# Search for a target Debye temperature among crystals that contain nitrogen

The Debye temperature of 9 crystals that contain nitrogen is calculated one candidate at a time, with optB88-vdW in SIESTA 5.4.2, until one comes within 20 K of 441 K.

The mean nearest-neighbour distance of each candidate, known from earlier calculations, is listed in the following table.

| candidate | structure | mean nearest-neighbour distance (Å) |
|---|---|---|
| ZrHfN2 | P4/mmm | 2.29 |
| ZrTiN2 | P4/mmm | 2.22 |
| GaBN2 | R3m | 1.67 |
| Li2PbAsN | P4/mmm | 2.34 |
| B2PN | P-4m2 | 1.75 |
| ZnGeN2 | R-3m | 2.12 |
| La2PN | P4/mmm | 2.87 |
| Y2InN3 | P-3m1 | 2.41 |
| AlN | zinc blende | 1.91 |

The choice was guided by a trend found in earlier results for crystals that contain nitrogen: where the mean nearest-neighbour distance is larger, the Debye temperature is mostly lower. Starting with B2PN, the calculated value is 1290 K. The value exceeds the target. The next candidate therefore has a larger mean nearest-neighbour distance: La2PN, at 2.87 Å, which gives 357 K. The result lies below the target, so Y2InN3, whose mean nearest-neighbour distance is smaller at 2.41 Å, is calculated next. It yields 501 K. The search ended without a result. On the evidence of the computed values and the rule that guided the selection, the sought crystal would have a mean nearest-neighbour distance between 2.41 Å and 2.87 Å, but none of the remaining untried candidates falls within that range. The closest value obtained was that of Y2InN3, at 501 K.